To find a crystal with a Drude plasma energy of 7.71 eV (within 0.10 eV) among 9 crystals of three elements, I ran LDA calculations in VASP, one candidate after another. From earlier calculations, the Fermi velocity of each candidate is as follows:

```
candidate,structure,mean Fermi velocity (×10⁵ m/s)
TiAl2Ni,P4/mmm,3.8
Li2AlAg,F-43m,10.1
AlCuPt,P3m1,7.1
TiAl2Ag,P3m1,2.4
AlNiCu,P3m1,5.1
Li2AlPd,F-43m,8.6
TiVC2,R-3m,4.3
Li2PdSb,F-43m,8.3
TiAl2Rh,P3m1,2.1
```

Among crystals of three elements, a higher Fermi velocity usually goes with a higher Drude plasma energy, at least in earlier results. That steered which candidates I picked. The first candidate was Li2PdSb, with a Drude plasma energy of 6.15 eV. That is too low, so the next candidate had a higher Fermi velocity: Li2AlAg, at 10.1 ×10⁵ m/s. It gave 7.74 eV. This crystal fits the target, so no further candidates needed checking.